### Finding a crystal with a given minimum direct gap among crystals of space group Fm-3m that contain chlorine

The target is a minimum direct gap of 0.973 eV, with a tolerance of 0.100 eV, and the candidates are 11 crystals of space group Fm-3m that contain chlorine. Their minimum direct gap is calculated one by one with PBEsol in GPAW 26.7.0.

Earlier calculations provide the formation energy of each candidate, and the table below summarises them.

```
candidate   formation energy (eV/atom)
MgAg6Cl8                       -0.7214
Na6S2ClO8F                     -1.9752
K2CuBiCl6                      -1.3026
K2CuSbCl6                      -1.2633
Cs2GaTlCl6                     -1.5366
K2CuAsCl6                      -1.2067
Cs3BiCl6                       -1.6517
CdAg6Cl8                       -0.5660
Cs2GeCl6                       -1.5172
Rb2PbCl6                       -1.3831
Ag6HgCl8                       -0.4735
```

The choice was guided by a trend seen in earlier results for crystals of space group Fm-3m that contain chlorine, namely that a higher formation energy mostly comes with a smaller minimum direct gap. The first candidate is Cs2GaTlCl6, and its minimum direct gap comes out as 2.788 eV. With the result too high, MgAg6Cl8 is chosen next for its higher formation energy of -0.7214 eV/atom. It gives 0.963 eV. This value meets the target within the tolerance, so this crystal is the one being looked for.